At which biaxial strain in the (0001) plane does the density of HfSeS (P3m1) equal 6.949 g/cm³, within 0.020 g/cm³? Calculations with optB88-vdW in VASP settle it. Only -3.6, -2.4, -1.2 and 0 % can be used. Other settings are not available for runs.

A first calculation at 0 % gives 6.698 g/cm³. The value so far is too low. It is known that stretching a crystal usually lowers its density. The next setting is therefore -2.4 %. It gives 6.953 g/cm³. That is close enough to 6.949 g/cm³. No further runs are needed.